The task is to find the biaxial strain in the (110) plane at which TaCo3 (Cu3Au type) has a density of 12.47 g/cm³, within 0.02 g/cm³. For this, calculations are made with optB88-vdW in SIESTA 5.4.2. Calculations can be run only at the following settings: -1.5, -0.75, 0, +0.75 and +1.5 %.

A value of 12.53 g/cm³ is found in the first run, which is made at −0.75 %.

A value that is too high has been obtained. As stretching a crystal usually lowers its density, the next run is made at 0 %. This run yields 12.43 g/cm³.

For the target of 12.47 g/cm³, the two neighbouring settings −0.75 % and 0 % bracket the value, but each misses it by more than the tolerance. The closest result is therefore taken: 12.43 g/cm³, obtained with 0 %. A linear estimate places the target at about −0.30 %.